**The pressure at which NiSi2 (fluorite) reaches a given linear thermal expansion coefficient at 300 K**

The runs below search for the pressure that gives NiSi2 (fluorite) a linear thermal expansion coefficient at 300 K of 7.0 ×10⁻⁶/K, allowing 0.2 ×10⁻⁶/K either way. They were done with PBEsol in VASP 6.6.1. Within this data set, results can only be looked up at 0, 4, 8, 12 and 16 GPa.

The first setting tried is 0 GPa, and the result is 9.6 ×10⁻⁶/K. The search started at one end of the available settings. That first value is too high, so the remaining candidates all lie on one side, and 8 GPa comes next. Its result is 7.5 ×10⁻⁶/K. The last step went the right way but not far enough, so the next run is at 12 GPa, further on. It gives 6.9 ×10⁻⁶/K. The result is within the tolerance, so the search stops here. An interpolation between the runs puts the setting for exactly 7.0 ×10⁻⁶/K at about 11.33 GPa.